SevenNet-l3i5 calculations in SevenNet are used to identify, among 12 crystals of four elements, a crystal whose maximum zone-centre phonon frequency without LO shift equals 180.2 cm⁻¹ within 20.0 cm⁻¹. One candidate is calculated at a time. Earlier calculations provide the mean nearest-neighbour distance of every candidate, and these values are collected below.

| candidate | mean nearest-neighbour distance (Å) |
|---|---|
| TaNb2Co7Mo3 (R3m) | 2.4840 |
| PdRu3Si2Ge2 (Pm) | 2.4511 |
| Ti2NbAs2C (P3m1) | 2.3898 |
| Hf2SnPb3O9 (P4/mmm) | 2.2380 |
| Cu4AgAu3Sn4 (Amm2) | 2.7113 |
| Mg2Al3InO8 (R-3m) | 1.9679 |
| Mg2TiMnO6 (P4/mmm) | 2.0136 |
| Y2Sc3AlN6 (P3m1) | 2.2667 |
| ZnPbTeSe (R3m) | 2.7686 |
| Hf3Co3SiGe2 (P-6) | 2.5280 |
| TiNbSiC (R3m) | 2.2908 |
| Ca2ZrTiO6 (P4/mcc) | 2.0927 |

Earlier results for crystals of four elements show that a larger mean nearest-neighbour distance mostly goes with a lower maximum zone-centre phonon frequency without LO shift, and this trend is used to guide the choice of candidates.

1. A value of 683.4 cm⁻¹ is obtained for Y2Sc3AlN6, the first candidate.
2. The value exceeds the target, so a candidate with a larger mean nearest-neighbour distance is chosen. For ZnPbTeSe (2.7686 Å), 177.6 cm⁻¹ is obtained.

This result is within the tolerance, so this crystal was identified as the one sought.